Among 8 crystals that contain nitrogen, I searched for one with a density of 5.229 g/cm³, within 0.080 g/cm³. The calculations used PBE in VASP 6.6.1, one candidate per run.

The mean atomic mass is already known for each candidate. Here it is:

```
candidate,mean atomic mass (u)
YAl2Ga3N6 (Cm),36.3
Ta4NbN5 (Amm2),88.7
Sc2GaN3 (C2/m),33.6
Ga2In2SbN3 (P1),66.6
Zr4AlN3 (P6_3/mmc),54.2
MgZn3Si4N8 (P1),27.8
AlGa2InAs2N2 (P3m1),57.4
CdGeBiN (P3m1),102.0
```

Earlier results tell us something about crystals that contain nitrogen. When the mean atomic mass is higher, the density is mostly higher too. I relied on that.

Ga2In2SbN3 came first. Its density is 5.965 g/cm³.

Too high, so I picked AlGa2InAs2N2, whose mean atomic mass is lower at 57.4 u. Its result is 5.178 g/cm³.

So this is the crystal that meets 5.229 g/cm³.